My aim was to find a crystal among 17 films with (11-20) faces with a surface energy of 0.401 J/m², allowing a deviation of 0.100 J/m². Each candidate was calculated separately with MACE-MPA-0 in MACE.

The following table shows the mean nearest-neighbour distance of the candidates, as known from earlier calculations.

```
candidate           crystal structure   film  mean nearest-neighbour distance (Å)
PtTe(11-20)                      R-3m  4.0 Å                                 2.52
SnPbTeSe(11-20)                   R3m  6.7 Å                                 2.85
Nb2MoCN2(11-20)                 P-6m2  5.9 Å                                 2.09
VGaC2(11-20)                      R3m  6.5 Å                                 1.87
TiNbCN(11-20)                     R3m  4.6 Å                                 2.09
GaIn4Sb3As2(11-20)                R3m  6.7 Å                                 2.69
BaTiNi2Sb2(11-20)                 R3m  8.5 Å                                 2.55
Al2BiAs(11-20)                   P3m1  8.5 Å                                 2.54
YCuO2(11-20)                     R-3m  3.5 Å                                 1.90
Al3CuAg(11-20)                   P3m1  6.3 Å                                 2.55
BeGeAsP(11-20)                    R3m  5.7 Å                                 2.23
Sc3AlN4(11-20)                   R-3m  4.6 Å                                 2.05
TaN(11-20)                    WC type  4.4 Å                                 2.10
TaNbC2(11-20)                   P-6m2  9.3 Å                                 2.17
CaIn2(11-20)                 P6_3/mmc  4.9 Å                                 3.11
BaSb2O6(11-20)                  P-31m  8.1 Å                                 2.05
AlCo(11-20)                      R-3m  5.4 Å                                 2.40
```

My choice was guided by a trend in earlier results for films with (11-20) faces: those with a larger mean nearest-neighbour distance mostly have a lower surface energy.

I began the search with TaN(11-20) and obtained 2.707 J/m². Since the result was above the target, I moved to a larger mean nearest-neighbour distance and tried SnPbTeSe(11-20) (2.85 Å), which gave 0.328 J/m². That meets the target of 0.401 J/m² within the tolerance, so this is the crystal I wanted, found after two runs.